Which of 10 single layers reaches an effective hole mass of 0.488 mₑ? A deviation of up to 0.040 mₑ is accepted. The candidates are calculated one after the other, using PBEsol+D3(BJ) in GPAW 26.7.0. The geometries come from a prior relaxation with PBE+D3(BJ). The minimum direct gap of each candidate is known from earlier calculations. The values are listed below.

```
candidate,minimum direct gap (eV)
InTe,1.613
Bi2Sb4Te3Se6,1.103
Sb2Te2O,1.032
Sn3SeS5,1.109
CaBiS2F,0.668
TeO2,2.541
SbAsI6,2.133
Bi2SeS2,1.381
As2S3,2.200
Bi2Sb4Te6Se3,1.046
```

Earlier results cover single layers. Within this group, the effective hole mass is mostly larger when the minimum direct gap is larger. This trend guides the next choice.

First, As2S3 is tried. Its effective hole mass is 1.091 mₑ. Since the value is too high, InTe follows. Its minimum direct gap of 1.613 eV is smaller. The calculation gives 3.400 mₑ. With InTe, the value moved the wrong way. So the minimum direct gap alone does not decide the outcome. Since the value is too high, Sb2Te2O follows. Its minimum direct gap of 1.032 eV is smaller. The calculation gives 0.506 mₑ. The condition is fulfilled by this crystal. No further candidates are examined.